# Which of the crystals that contain strontium has the longitudinal speed of sound I want?

The question now is which of 13 crystals that contain strontium has a longitudinal speed of sound of 5.00 km/s, to within 0.10 km/s. I calculate the longitudinal speed of sound with PET-OMat-S in UPET, one candidate at a time.

Here is the volume per atom of each candidate, as found in earlier calculations.

| candidate | volume per atom (Å³) |
|---|---|
| SrLaNi2S6 (Fm-3m) | 19.0 |
| SrCo3O4 (Pm-3m) | 12.1 |
| BaSrLi2Bi2 (P-3m1) | 31.9 |
| SrNi2O3 (Cmmm) | 13.4 |
| SrFeRu2O6 (Fm-3m) | 12.1 |
| Sr2NbAlO6 (P4/mmm) | 12.5 |
| Ba3SrPb4 (Cm) | 41.7 |
| SrCaH4 (Pmn2_1) | 13.4 |
| SrSi2 (P4_132) | 23.5 |
| Sr2VSbO6 (Pm) | 16.2 |
| Ba3SrSi8 (R32) | 25.3 |
| SrNi5 (P6/mmm) | 14.4 |
| SrLuFe2O5 (P4/mmm) | 12.6 |

For crystals that contain strontium, I know from earlier results that the longitudinal speed of sound mostly falls as the volume per atom rises. Where I need a lower longitudinal speed of sound, I pick a candidate whose volume per atom is larger.

For SrLuFe2O5, the first candidate, I find 5.46 km/s.

Too high, then. I move to Sr2VSbO6, whose volume per atom is larger at 16.2 Å³, and get 4.99 km/s.

That is within the tolerance, so this is the crystal I was looking for.